**Candidates from films with (100) faces that contain antimony with a prescribed surface energy**

We sought, among 15 films with (100) faces that contain antimony, a crystal with a surface energy of 0.16 J/m², within 0.03 J/m². The surface energy was calculated for one candidate at a time with SevenNet-l3i5 in SevenNet 0.13.0. Earlier calculations provide the mean nearest-neighbour distance for every candidate. These values are collected in the following table.

```
candidate	crystal structure	film	mean nearest-neighbour distance (Å)
KAg2SbTe4(100)	I-42m	11.0 Å	2.85
GaSb(100)	I-4m2	5.5 Å	2.91
FeSbAs(100)	Pmn2_1	4.6 Å	2.38
TiFeSb4(100)	I422	6.6 Å	2.62
CoSb2O6(100)	P4_2/mnm	7.0 Å	1.98
Al2Ga3Sb4P(100)	Imm2	4.2 Å	2.55
Al3SbAs2(100)	I-4m2	6.3 Å	2.51
LaAlNiSb(100)	Pmn2_1	8.5 Å	2.65
In2SbAs(100)	P-4m2	11.4 Å	2.75
Al4GaSb5(100)	Imm2	4.4 Å	2.64
AlSb(100)	I-4m2	10.9 Å	2.87
NaFe2Sb2(100)	I4/mmm	6.9 Å	2.62
Al2In3Sb3As2(100)	Imm2	8.9 Å	2.66
CoSbS(100)	Pmn2_1	7.2 Å	2.24
Ga2SbP(100)	Pmn2_1	6.2 Å	2.42
```

Among films with (100) faces that contain antimony, a larger mean nearest-neighbour distance has in earlier results mostly gone with a lower surface energy. The selection of candidates was guided accordingly. We began with Ga2SbP(100), obtaining a surface energy of 0.46 J/m². The value lies above the target. The next candidate, LaAlNiSb(100), has a larger mean nearest-neighbour distance of 2.65 Å and yields 0.73 J/m². For LaAlNiSb(100), the value departs from the target instead of approaching it. The mean nearest-neighbour distance alone therefore does not account for the trend. Since the result is too high, a candidate with a larger mean nearest-neighbour distance was selected, namely GaSb(100) (2.91 Å), which gives 0.15 J/m². Its value matches the target of 0.16 J/m² within the tolerance, so this is the crystal being looked for.